The aim is to find the pressure that brings the density of KF (rock salt) to 3.0 g/cm³ within 0.1 g/cm³. We calculate this with MS2 in GPAW. We compute this quantity only at 0, 4, 8 and 12 GPa.

At 0 GPa, the calculation yields 2.6 g/cm³.

So far the value is too low. The known trend that pressure raises the density points toward 4 GPa, and the run there produces 2.8 g/cm³.

From a linear estimate, the target lies at about 8.0 GPa. The nearest setting we can use is 8 GPa, and it yields 3.0 g/cm³.

With this value inside the tolerance around the target of 3.0 g/cm³, the search concludes.